Selecting among films with (110) faces by ionisation energy

This section looks for one among 11 films with (110) faces with an ionisation energy of 5.77 eV, within 0.10 eV. Candidates are calculated one at a time with HSE06@PBE in GPAW. Before these calculations, the structures were relaxed with PBEsol. For each candidate, the band gap is already known from earlier calculations. The following table gives these values.

```
candidate     crystal structure                     film  band gap (eV)
GePbSe2(110)                  –   9 Å, Ge at the surface            1.1
BeO(110)               P4_2/mnm                   14.7 Å            7.2
CsTlICl(110)               P4mm                   10.2 Å            3.4
ZnCl2(110)                I-42d                    7.8 Å            5.4
GaN(110)                      –  10 Å, Ga at the surface            2.8
YNbO4(110)                 C2/c                    9.5 Å            5.4
ZnTe(110)           zinc blende                   19.3 Å            2.5
BPC2(110)                P222_1                    5.7 Å            0.5
SnO2(110)                rutile                   10.1 Å            2.2
BaCaTe2(110)                  –  10 Å, Ca at the surface            2.4
AlN(110)            zinc blende                    6.2 Å            3.7
```

Earlier work on films with (110) faces gives a rule. A larger band gap mostly means a higher ionisation energy. The search follows this rule. First, SnO2(110) is calculated. The result is 8.59 eV. Since this is too high, BPC2(110) is chosen next. Its band gap, 0.5 eV, is smaller. It gives 4.72 eV. By a linear estimate, the target needs a band gap of about 1.0 eV. Among the remaining crystals, GePbSe2(110) is closest (1.1 eV). It gives 5.54 eV. No crystal met the target. The search rule and the computed values together suggest a band gap of 1.1 eV to 2.2 eV. Every untried candidate lies outside this range. In total, three runs were made. The closest result was 5.54 eV, obtained for GePbSe2(110).